This search looks for the biaxial strain in the (0001) plane that brings the strain normal to the plane of Si3Sn (P3m1) to 0.5 % (tolerance 0.1 %). Calculations use PBE in VASP. The available settings are limited to -1.6, -0.8, +0.8 and +1.6 %, and the answer must be sought among these.

The first run, at +1.6 %, gives -0.5 %.

With the value too low and knowing that a crystal that is stretched in a plane usually gets thinner across it, we step over to -0.8 %. That run gives 0.3 %.

Drawing a straight line through the last two points puts the target near -1.40 %. So next is -1.6 %: 0.6 %.

That is within the tolerance, so the search stops here after three runs.